Calculations with revPBE in GPAW 26.7.0 are used to determine the thickness of a film with (001) faces at which the work function of In (bcc) equals 3.73 eV, within a tolerance of 0.01 eV. Before the present calculations, all structures were relaxed with PBE. Calculations can be carried out only at the following settings: 5.7, 7.6, 9.5 and 11.5 Å.

The run at 5.7 Å serves as a starting point and gives 3.91 eV.

An initial value above the target, obtained at the limit of the range, left settings on only one side to try. Next was 7.6 Å: 3.78 eV.

The value moved toward the target without reaching it. Continuing in the same direction, 11.5 Å gives 3.66 eV.

Since the results at 7.6 Å and 11.5 Å enclose the target, 9.5 Å is chosen next. The value there is 3.73 eV.

With this value the target of 3.73 eV is met within the tolerance, and the search is finished.